At which strain along [0001] under uniaxial stress does the uniaxial stress of Rb4VGaF12 (P-3m1) reach −0.31 GPa, within 0.06 GPa? I answer this with PET-MAD-S 1.6 calculations in UPET 0.3.1. My calculations cover -3, -1.5, +1.5 and +3 % and nothing else.

I start at +3 %, which gives 0.55 GPa. The last result was too high. Since more stretching needs more tensile stress, the target lies toward +1.5 %, and that run gave 0.31 GPa. Drawing a straight line through the last two results, I expect the target at about −2.4 %. At −3 %, the nearest setting, I get −0.66 GPa. A linear estimate from the last two runs puts the target near −1.4 %, so I run at −1.5 %, the closest available setting. It gives −0.32 GPa. With −0.32 GPa at −1.5 %, the search ends after four runs.